Using PBEsol in VASP, we searched for the pressure giving a lattice parameter c of 46.518 Å for GeSn5C4 (R3m), to within 0.200 Å. Runs were possible only at 0, 5, 10, 15 and 20 GPa.

A first run at 0 GPa gave 50.563 Å. The value was too high. Since pressure usually shortens the lattice parameters, the next run used 10 GPa, which gave 46.077 Å. The results at 0 GPa and 10 GPa bracketed the target. A run at 5 GPa, between the two, gave 46.547 Å. This was within the tolerance, and the search ended after three runs.

All runs are collected in the following table in the order they were carried out.

| pressure (GPa) | c (Å) |
|---|---|
| 0 | 50.563 |
| 10 | 46.077 |
| 5 | 46.547 |